## A crystal with a given shear modulus among crystals of space group Amm2

Which of 17 crystals of space group Amm2 has a shear modulus of 122 GPa, within 5 GPa? The shear modulus is calculated with MACE-MPA-0 in MACE, one candidate at a time. The volume per atom of every candidate is already known from earlier calculations. The table lists these values.

| candidate | volume per atom (Å³) |
|---|---|
| Hf2Co3Si3Ge | 14.094 |
| MgZnCd2S2O2 | 19.692 |
| Ni3PdSi4 | 12.172 |
| MnFe3Ni2B6 | 7.821 |
| ScNbSn2O6 | 14.829 |
| ScMnCo | 13.892 |
| Ti2Mo2Si5Ge3 | 14.243 |
| ZrTiSe3S | 24.111 |
| MnFePdPt5 | 15.086 |
| Zn7CuO8 | 12.396 |
| TaVN2 | 9.906 |
| Ta3B2C | 11.899 |
| Ti5NiSi2B | 13.845 |
| YbScSi2 | 20.249 |
| YTi2CoH6 | 8.600 |
| TiNbAl4 | 15.925 |
| W2MoN3 | 9.846 |

Among crystals of space group Amm2, a larger volume per atom mostly goes with a lower shear modulus, as earlier results show. The search uses this to pick candidates.

1. For the first candidate, Ti5NiSi2B, the result is 89 GPa.
2. Too low, so we move to a smaller volume per atom. For Ta3B2C, with 11.899 Å³, the result is 100 GPa.
3. The linear estimate from the last two results places the target near a volume per atom of 8.007 Å³. The closest candidate left is MnFe3Ni2B6 (7.821 Å³), which yields 142 GPa.
4. Linear estimate for the volume per atom: about 9.763 Å³. The nearest remaining candidate, W2MoN3 at 9.846 Å³, gives 213 GPa.
5. The rule of thumb fails for W2MoN3, whose result moved away from the target. The volume per atom is therefore not the only thing that counts. Since the last result is too high, tried TaVN2 (a larger volume per atom, 9.906 Å³) and got 124 GPa.

That meets the tolerance. The search ends here after five runs.